## Setting the Fermi velocity of MnCoNiPt (Pmm2) by adjusting the biaxial strain in the (100) plane

At which biaxial strain in the (100) plane does the Fermi velocity of MnCoNiPt (Pmm2) reach 2.07 ×10⁵ m/s, within 0.01 ×10⁵ m/s? Calculations with LDA in SIESTA answer this. All crystal structures had first been relaxed with PBEsol, and the calculations start from these. We are restricted to runs at -0.5, 0, +0.5 and +1 %.

We start at 0 %. The result is 1.98 ×10⁵ m/s.

The first result falls short of the target. A second point is needed to see the direction, so we calculate at -0.5 % and get 1.94 ×10⁵ m/s.

The linear estimate from the last two runs is about +1.12 %. The closest setting we can use is +1 %, and there the result is 2.07 ×10⁵ m/s.

This meets the target of 2.07 ×10⁵ m/s within the tolerance, and the search ends.